# Finding the biaxial strain in the (001) plane that gives CrWO6 (P2_1/m) a chosen volume per atom

In this part I wanted to find out at which biaxial strain in the (001) plane the volume per atom of CrWO6 (P2_1/m) reaches 12.34 Å³, within 0.01 Å³. To answer this I ran calculations with rev-vdW-DF2 in VASP 6.6.1. My calculations are limited to the settings 0, +1, +2 and +3 %.

At 0 %, where I began, the value came out as 12.21 Å³. The value so far was too low. Since stretching a crystal usually gives it more volume, I moved to +1 %, which gave 12.26 Å³. Using the last two runs for a linear estimate, I expected the target at roughly +2.6 %. At +3 %, the closest setting I had, the result was 12.44 Å³. The straight line through the two most recent points meets the target at about +1.9 %, so I chose +2 % as the nearest possible setting. This gave 12.35 Å³. That is close enough to the target of 12.34 Å³, and the search ended after four runs.